# In search of the right pressure: the minimum direct gap of RbPbI2Br (Pmmm)

For RbPbI2Br (Pmmm), I searched for the pressure that sets its minimum direct gap to 2.261 eV, within 0.020 eV, using optB88-vdW in SIESTA. Only the following settings could be computed: 0, 1.5, 3 and 6 GPa.

At 0 GPa, the result is 2.328 eV. At the edge of the available range, the first setting gives a value above the target. The search is thus restricted to one side. Setting 3 GPa is tried next and yields 2.121 eV. The linear estimate from the last two runs is about 1.0 GPa. The nearest setting I can use is 1.5 GPa, which gives 2.270 eV. This is within the tolerance, so the search is over.